### Search for the share of Al replaced by In that gives AlSb (zinc blende) a target shear modulus

At which share of Al replaced by In does AlSb (zinc blende) have a shear modulus of 26.29 GPa? A deviation of up to 0.40 GPa is accepted. The search uses PBEsol calculations run in VASP. Calculations can be performed at 0, 25, 50, 75 and 100 % and at no other setting.

At 50 %, the first run gives 24.64 GPa.

This value is too low. One run does not show which way to go. A second run is therefore made at 75 %. It gives 21.87 GPa.

Drawing a straight line through the last two runs puts the target at about 35 %. The run is made at 25 %, as close as possible. It gives 26.34 GPa.

At 25 % the value is 26.34 GPa. This is close enough to 26.29 GPa. In total, three runs were made.